In this exercise we ask at which biaxial strain in the (100) plane the mean nearest-neighbour distance of Ti5Mo2C3N4 (Imm2) reaches 2.109 Å, within 0.003 Å. We answer the question with PET-OMAD-S calculations in UPET 0.3.1. The set of possible settings is fixed: runs can be made at -3, -1.5, 0, +1.5 and +3 %, but not at any other value.

As a starting point we take 0 %, and the result is 2.103 Å. Our current result is too low, and we know that stretching a crystal usually moves its atoms apart. This tells us which side of the range to search, and the next run, with +3 %, gives 2.118 Å. Fitting a straight line through the last two runs, we expect the target at about +1.2 %, so the next run is at +1.5 %, the nearest possible setting. It gives 2.111 Å. That is close enough to the target of 2.109 Å, and the search stops after three runs.